Calculations with PBEsol, performed in the unnamed plane-wave code, are used to determine the pressure at which Zn (hcp) attains a volume per atom of 12.223 Å³, to within 0.100 Å³. The set of settings at which calculations were possible is limited to 0, 5, 10, 15 and 20 GPa.

Calculated at 0 GPa, the value is 14.145 Å³. The value obtained so far is too high. Since pressure lowers the volume per atom, the next run uses 5 GPa, which gives 13.460 Å³. A straight line through the preceding two runs meets the target at approximately 14.0 GPa. Since 15 GPa is the nearest setting available, the calculation is made there, giving 12.487 Å³. On a linear estimate from the last two points, the target should be reached at roughly 17.7 GPa. At 20 GPa, the nearest setting available, the calculation gives 12.008 Å³. The search ends without a suitable setting. Although 12.223 Å³ lies between the results for 15 GPa and 20 GPa, which are adjacent among the available settings, both fall outside the tolerance. Of these, 20 GPa comes closest, giving 12.008 Å³, and a straight line between the two results would reach the target near 17.8 GPa.

For reference, the table below lists every run discussed so far, arranged in the order of execution.

```
pressure (GPa)  volume per atom (Å³)
0                             14.145
5                             13.460
15                            12.487
20                            12.008
```